Calculations with SevenNet-0 in SevenNet were used to find the biaxial strain in the (0001) plane giving HfTi3NbN5 (R3m) a mean nearest-neighbour distance of 2.155 Å, within 0.001 Å. The set of settings was fixed in advance at -1, -0.5, 0, +0.5 and +1 %, so runs could be made at these values only.

A first run at 0 % gave 2.160 Å. So far the value had been too high. It is known that stretching a crystal usually moves its atoms apart. On that basis -0.5 % was chosen next, and it gave 2.158 Å.

A straight line through the last two runs reached the target at about -1.25 %. The nearest setting available, -1 %, gave 2.155 Å. With this the target was reached within the tolerance. The search took three runs in total.